### Worked exercise: searching crystals of three elements for a given band gap

The task is to find, among 11 crystals of three elements, one whose band gap is 0.95 eV to within 0.10 eV. Each candidate is calculated in turn with HSE06 in VASP. The structures were not relaxed with the same method: that step was done earlier with PBEsol. The table below lists the candidates with their mean atomic mass, which is already known.

```
candidate          mean atomic mass (u)
Al3SbP2 (I-4m2)                   44.11
Ba3TiO5 (I4/mcm)                  59.98
Si10GeSn (Cm)                     39.35
ZrHf3N4 (Cmmm)                    85.34
GaAlP2 (Cm)                       39.66
In2SbAs (P3m1)                   106.58
ZrTiSe4 (P2_1/m)                  75.83
NiAsS (P2_13)                     55.23
BaAuSb (P6_3/mmc)                152.02
ZrTiO4 (P2_1/c)                   33.85
ScGa3N4 (Cm)                      38.77
```

Earlier calculations on crystals of three elements show that the band gap mostly decreases as the mean atomic mass increases. This rule, which we apply only to crystals of three elements, guides the choice. We start with In2SbAs. The calculation gives 0.00 eV. Too low. We therefore choose ZrHf3N4, whose mean atomic mass is lower (85.34 u), and find 0.00 eV. The result is below the target. The next candidate should have a lower mean atomic mass, so we take Ba3TiO5 (59.98 u) and obtain 4.04 eV. Drawing a straight line through the last two points, we expect the target near a mean atomic mass of 79.38 u. The closest remaining candidate is ZrTiSe4, at 75.83 u, which yields 0.90 eV. Since this crystal meets the target, the search is finished after four runs.